I wanted to find which of 12 crystals of space group P2_1/m has a minimum direct gap of 4.2 eV, within 0.1 eV, calculating the minimum direct gap for one candidate at a time with rev-vdW-DF2 in VASP 6.6.1. Earlier calculations provide the formation energy for all candidates. I list them here.

```
candidate  formation energy (eV/atom)
CrMoO6                        -1.8654
Mo2Te3Se                      -0.3387
Sn3SO6                        -1.4904
WMoTe3Se                      -0.2556
MoO3                          -2.0822
HfPtSe4                       -0.8302
WMoSe3S                       -0.7104
Pb3SO6                        -1.4820
ScHO2                         -2.7400
Ge3SO6                        -1.3351
SrSnO2                        -2.1711
Mo2SeS3                       -0.9468
```

For crystals of space group P2_1/m, earlier results show that a higher formation energy mostly goes with a smaller minimum direct gap, and I choose the next candidate on that basis. My first calculation was for WMoTe3Se. It gave 0.9 eV. Since the value falls short of the target, I took ScHO2, whose formation energy is lower at -2.7400 eV/atom. The result was 4.2 eV. This is the crystal the search was meant to find, and no further candidates need checking.